Finding a crystal with a chosen band gap among crystals that contain scandium

Task: among 11 crystals that contain scandium, find one with a band gap of 0.6 eV, within 0.1 eV. I compute one candidate at a time, using PBE in CP2K 2026.2.

Earlier calculations give the volume per atom of each candidate:

```
candidate  structure  volume per atom (Å³)
Y3Sc2InN6         Cm                  13.5
ScTe       NiAs type                  25.7
ScGa6InN8       R-3m                  10.5
Sc4Te2Se        R-3m                  24.6
ScAlN2         P-4m2                  12.5
ScInO3            Cm                  13.1
Sc4InN5       I4/mmm                  11.9
ScGaN2          C2/m                  10.8
Sc2CdO4       spinel                  13.4
ScAuTe2          R3m                  33.3
ScAlBi2          R3m                  36.4
```

Earlier results for crystals that contain scandium show that those with a larger volume per atom mostly have a smaller band gap. I use this to choose candidates. I begin with ScInO3 and get a band gap of 2.4 eV. The result is above the target, so the next pick has a larger volume per atom. That is ScAuTe2, with 33.3 Å³, and it gives 0.0 eV. The last two results, joined by a straight line, point to a volume per atom of about 28.2 Å³. I pick ScTe, at 25.7 Å³, and get 0.0 eV. Too low a result was obtained, and the next candidate, Y3Sc2InN6, was picked for its smaller volume per atom of 13.5 Å³. Its result is 0.5 eV. This crystal fits, which ends the search.